The task is to identify, among 15 crystals that contain oxygen, a crystal whose minimum direct gap equals 2.26 eV within 0.10 eV. Calculations are performed with PBE in SIESTA 5.4.2 for one candidate at a time. The geometries entering the calculations had been obtained earlier by relaxation with PBEsol.

The table below gives the known mean atomic mass of all candidates.

```
candidate            mean atomic mass (u)
Y2ScAlO6 (I4/m)                      34.6
WO3 (P4/nmm)                         58.0
LaTa2AgO7 (I-4m2)                    65.5
GaBO3 (R-3c)                         25.7
NbAlSi2O8 (I-4m2)                    25.3
Y2HfGeO7 (Cm)                        49.2
ZnBe3O4 (Amm2)                       19.6
Ba3SrNb2O9 (P-3m1)                   55.3
ScHf2AgO6 (I-42m)                    60.6
MgZnAl3GaO8 (R3m)                    26.3
LuGa2InO6 (P-3m1)                    52.5
ZrHfSn2O6 (R3m)                      60.3
LiHf2BiO6 (I-42m)                    66.9
Zr3SnPb2O9 (P4/mmm)                  63.4
HfTiPb2O6 (P4/mmm)                   73.7
```

Since earlier results for crystals that contain oxygen show a smaller minimum direct gap mostly accompanying a higher mean atomic mass, this relation serves as a guide in the search.

1. We begin with LaTa2AgO7, and the calculation gives 1.18 eV.
2. Since the result lies below the target, we turn to a crystal with a lower mean atomic mass, namely Y2HfGeO7 at 49.2 u. It gives 4.44 eV.
3. From the last two results on a straight line, the target lies at about 60.1 u in mean atomic mass. The run on ZrHfSn2O6 (60.3 u) gives 2.72 eV.
4. By a straight line through the last two results, the target lies near a mean atomic mass of 63.3 u. Zr3SnPb2O9 comes closest among the rest (63.4 u) and gives 2.15 eV.
5. To raise the value toward the target, a crystal with a lower mean atomic mass is chosen next: ScHf2AgO6, at 60.6 u, which gives 2.24 eV.

The crystal therefore matches the target within the tolerance and is the one the search was looking for.